Finding the biaxial strain in the (001) plane that gives SiGeN2O (P2_1) the wanted volume per atom

The question addressed here is at which biaxial strain in the (001) plane the volume per atom of SiGeN2O (P2_1) reaches 12.6 Å³, within 0.1 Å³, and calculations with VASP at the PBEsol level are used to answer it. In practice this question can only be addressed at -2.4, -1.2, 0, +1.2 and +2.4 %, since these are the only settings at which runs are possible.

The first run, at 0 %, gives 12.9 Å³.
The result so far was too high, and since stretching a crystal usually gives it more volume, the next run used −2.4 %, which gave 12.4 Å³.
On a linear estimate the target lies at about −1.4 %, and at −1.2 %, the nearest setting available, one obtains 12.7 Å³.
As this result falls within the tolerance around the target of 12.6 Å³, the search stopped at this point.